This search goes through 14 crystals of two elements looking for a band gap of 1.850 eV (tolerance 0.200 eV). Each candidate is calculated on its own, using revPBE+D3(BJ) in Quantum ESPRESSO. Before these calculations, all structures had been relaxed with PBE. We already have the mean atomic mass for all candidates, listed here:

```json
[
  {"candidate": "Si3N4 (I-43d)", "mean atomic mass (u)": 20.04},
  {"candidate": "InSb (zinc blende)", "mean atomic mass (u)": 118.29},
  {"candidate": "AlAs (wurtzite)", "mean atomic mass (u)": 50.95},
  {"candidate": "CdS (wurtzite)", "mean atomic mass (u)": 72.23},
  {"candidate": "AlSb (zinc blende)", "mean atomic mass (u)": 74.37},
  {"candidate": "CdSb4 (P2_1/c)", "mean atomic mass (u)": 119.89},
  {"candidate": "InN (zinc blende)", "mean atomic mass (u)": 64.41},
  {"candidate": "SiC (wurtzite)", "mean atomic mass (u)": 20.05},
  {"candidate": "Si3N4 (P31c)", "mean atomic mass (u)": 20.04},
  {"candidate": "Si3N4 (P6_3/m)", "mean atomic mass (u)": 20.04},
  {"candidate": "Al2O3 (R-3c)", "mean atomic mass (u)": 20.39},
  {"candidate": "BaTe (rock salt)", "mean atomic mass (u)": 132.47},
  {"candidate": "CdS (rock salt)", "mean atomic mass (u)": 72.23},
  {"candidate": "LaC2 (I4/mmm)", "mean atomic mass (u)": 54.31}
]
```

Earlier work on crystals of two elements suggests a rule of thumb: where the mean atomic mass is higher, the band gap is mostly smaller. We follow it here.

First candidate: AlSb, with a band gap of 1.248 eV. Too low, so we chose InN, with a lower mean atomic mass of 64.41 u. It gives 0.000 eV. Not what the rule of thumb predicted: InN is further off. Mean atomic mass isn't everything here. On to the next. Since the result is too low, Al2O3 is chosen next for its lower mean atomic mass of 20.39 u. It yields 5.961 eV. Going by a linear estimate, the target sits at a mean atomic mass of about 50.75 u. We ran AlAs (50.95 u), the closest left, and got 1.699 eV. This is the crystal we were looking for, found after four runs.